We seek the pressure at which the volume per atom of RuGe (P2_13) reaches 13.96 Å³ within 0.04 Å³, using calculations with r2SCAN in GPAW 26.7.0. Calculations are available only at 0, 1.5, 3 and 6 GPa.

At 0 GPa, the first run yields 14.30 Å³. As pressure lowers the volume per atom and the result so far is too high, the search moves to 3 GPa, giving 14.08 Å³. From a straight line through the last two results, the target lies at about 4.6 GPa. We run at 6 GPa, the nearest setting available, and obtain 13.88 Å³. No setting meets the tolerance. The target 13.96 Å³ lies between the results for the neighbouring settings 3 GPa and 6 GPa, and neither is close enough. The closest is 6 GPa, with 13.88 Å³. Linear interpolation reaches the target at about 4.8 GPa.